## Finding the thickness of a film with (0001) faces that gives LiNbO3 (R-3) the wanted minimum direct gap

Here's the question: at which thickness of a film with (0001) faces does the minimum direct gap of LiNbO3 (R-3) reach 4.020 eV, to within 0.005 eV? We answer it with optB88-vdW calculations in SIESTA. One thing to keep in mind is that the structures were relaxed beforehand with a different method, PBEsol. The runs available to us cover 4.7, 9.4, 14.2 and 18.9 Å, and nothing in between.

The first run, at 9.4 Å, gives 3.990 eV.

The result is too low. To find out which way to go, we need a second point, taken at 4.7 Å, and it comes out at 4.017 eV. Here the result is inside the tolerance, and the search is done after two runs.